Goal for In3As2P (Pmm2): find the share of As replaced by Sb that gives a density of 5.315 g/cm³, to within 0.005 g/cm³. Runs are done in the unnamed plane-wave code at the r2SCAN level. The available settings are 0, 25, 50, 75 and 100 %, and no others can be run.

Beginning with 0 %, the value comes out at 5.278 g/cm³. First run used the outermost setting, and the value was too low. That leaves settings on one side only. Next: 25 %, which gives 5.313 g/cm³. That is within the tolerance of the target, so the search stops here.